The task is to find the biaxial strain in the (0001) plane that brings the maximum zone-centre phonon frequency without LO shift of Ga2TeSe (P6_3mc) to 280 cm⁻¹, within 1 cm⁻¹. Each run uses PET-OMat-S+D3(BJ) in UPET. Runs are possible at -1.6, -0.8, 0, +0.8 and +1.6 % only.

Starting at -0.8 %, the calculation gives 289 cm⁻¹. The value is too high, and a single run gives no direction, so the next run uses 0 %. It yields 286 cm⁻¹.

A straight line through the last two runs reaches the target at about +1.60 %. The nearest available setting is +1.6 %, and it gives 280 cm⁻¹. The value falls within the tolerance of the target, which ends the search.